# The minimum direct gap of AlInAs2 (P-4m2) as a function of biaxial strain in the (001) plane

At which biaxial strain in the (001) plane does the minimum direct gap of AlInAs2 (P-4m2) come to 1.269 eV, within 0.007 eV? We answer this with mBJ calculations in VASP 6.6.1. A relaxation with PBE precedes these calculations and fixes the structures. Runs are available at 0, +1, +2 and +3 % and at no other setting.

The search begins at 0 %, which gives 1.344 eV. With the first run at an end setting already too high, the search continues in the one direction left open. It tries +1 % and obtains 1.311 eV. The last two runs define a straight line that hits the target at about +2.3 %. We calculate at the nearest available setting, +2 %, which gives 1.273 eV. The result lies within the tolerance, which ends the search after three runs.